This exercise looks for a density of 5.69 g/cm³, within 0.20 g/cm³, among 12 crystals that contain antimony. Candidates are run one after the other with r2SCAN in VASP 6.6.1.

Below, the candidates are listed with their known mean atomic mass.

```
candidate             mean atomic mass (u)
AlGa3In2Sb6 (P3m1)                    99.7
Al2InSb3 (Imm2)                       89.0
YPtSb (half-Heusler)                 135.2
Ca8BiSb3O2 (Amm2)                     66.2
In4Sb3As (P-4m2)                     112.4
Ga2InSb2P (I-4m2)                     88.1
VSb3N5 (Cm)                           54.0
NaCdSb (P4/nmm)                       85.7
BaBe2Sb2 (I4/mmm)                     79.8
In5Sb3P2 (Imm2)                      100.1
Au2SnBi2Sb (Pmm2)                    175.4
In4Sb2AsP (Pc)                       101.1
```

The search is guided by earlier results for crystals that contain antimony: where the mean atomic mass is higher, the density is mostly higher too. We start with Ca8BiSb3O2 and obtain a density of 4.24 g/cm³. The result falls short of the target. We pick a crystal with a higher mean atomic mass, Al2InSb3 at 89.0 u, and obtain 4.73 g/cm³. Drawing a straight line through the last two results gives a mean atomic mass of about 133.7 u for the target. Next, then, is YPtSb (135.2 u), with 9.44 g/cm³. The last two results, joined by a straight line, point to a mean atomic mass near 98.4 u. Running AlGa3In2Sb6, whose mean atomic mass of 99.7 u is the nearest among those left, gives 5.32 g/cm³. A straight line through the last two results puts the target at a mean atomic mass of about 102.9 u. Of those left, In4Sb2AsP comes nearest (101.1 u), and it gives 5.40 g/cm³. This is too low, so the next candidate has a higher mean atomic mass: In4Sb3As, with 112.4 u. It gives 5.57 g/cm³. This is the crystal the search was looking for.